The question for BeSe (zinc blende) is at which share of Se replaced by S its mean nearest-neighbour distance reaches 2.1790 Å, within 0.0070 Å. I am answering it with BLYP calculations in VASP. I have set up calculations at 0, 25, 50, 75 and 100 % only. Settings between these values are not possible.

I started at 75 %, which gives 2.1580 Å.

This is too low. One run does not tell me which direction to go, so I made a second run at 100 %, which gives 2.1322 Å.

A straight line through the last two runs reaches the target at about 55 %. The nearest available setting is 50 %, which gives 2.1824 Å.

This is within the tolerance, so I stopped the search after three runs.